### Finding the share of In replaced by Ga that gives In2HgSe4 (I-4) the wanted volume per atom

The goal is a volume per atom of 25.4 Å³ for In2HgSe4 (I-4), within 0.1 Å³. We vary the share of In replaced by Ga and calculate each setting with PBEsol in VASP. We can run the calculations only at 0, 25, 50, 75 and 100 %.

Our first run uses 50 % and returns 26.5 Å³.
The value is too high. With only one run we cannot tell the direction, so a second run at 100 % follows and gives 25.4 Å³.
That is close enough to the target of 25.4 Å³, and the search ends.